The task here is to pick out, from 10 films with (11-20) faces, one with an electron affinity of 4.065 eV to within 0.060 eV. The electron affinity is calculated one crystal after another, using HSE06 in VASP. All structures come from an earlier relaxation with PBEsol. For each candidate, the band gap from earlier calculations is as follows.

| candidate | crystal structure | film | band gap (eV) |
|---|---|---|---|
| LiScTe2(11-20) | R3m | 6.9 Å | 1.956 |
| In3SbAs2(11-20) | P3m1 | 8.8 Å | 1.397 |
| Sc2AlCu3O6(11-20) | – | 10 Å, Al at the surface | 3.610 |
| Zn3Cd2SeS4(11-20) | R3m | 7.9 Å | 2.998 |
| MgZn2CdS4(11-20) | R3m | 9.8 Å | 3.435 |
| CuScO2(11-20) | – | 10 Å, Sc at the surface | 3.499 |
| ScInN2(11-20) | P3m1 | 7.1 Å | 2.346 |
| NaBiS2(11-20) | R-3m | 16.1 Å | 2.212 |
| Pb2SeS(11-20) | R-3m | 4.2 Å | 2.283 |
| ZnHgS2(11-20) | – | 8 Å, S at the surface | 2.428 |

Earlier results for films with (11-20) faces show that those with a larger band gap mostly have a smaller electron affinity. That guides which candidate to try.

The first run is for MgZn2CdS4(11-20): 3.271 eV. The result is below the target, so the next candidate should have a smaller band gap. ZnHgS2(11-20) has 2.428 eV and comes out at 4.054 eV. Done. ZnHgS2(11-20) comes out at 4.054 eV, within range of 4.065 eV. That took two runs.